The question is at which biaxial strain in the (001) plane the in-plane stress of RuSi (CsCl type) reaches 4.00 GPa, within 1.00 GPa. I answered it with PBEsol calculations in Quantum ESPRESSO. Settings other than -1.6, -0.8, +0.8 and +1.6 % cannot be run.

Run one, at -1.6 %: -10.16 GPa. The value so far is too low. Since more stretching needs more tensile stress, the next run was -0.8 %, which gave -4.91 GPa. Drawing a straight line through the last two results puts the target near +0.56 %. I ran the nearest setting, +0.8 %, and got 4.67 GPa. This lies within the tolerance of the target, which ends the search.